For BeO (P4_2/mnm), the surface energy is to be brought to 2.108 J/m², within 0.006 J/m², by varying the thickness of a film with (101) faces. Calculations with r2SCAN+D3(BJ) in the unnamed code supply the values. Only the settings 4.6, 7, 9.3 and 11.6 Å can be computed.

The first run, at 9.3 Å, gives 2.127 J/m². The result lies above the target. To learn which way to move, a second run is made at 4.6 Å. It gives 2.015 J/m². The target is bracketed by the runs at 4.6 Å and 9.3 Å. The run at 7 Å, which lies between them, gives 2.111 J/m². With the target at 2.108 J/m², the result falls within the tolerance. The search therefore stops.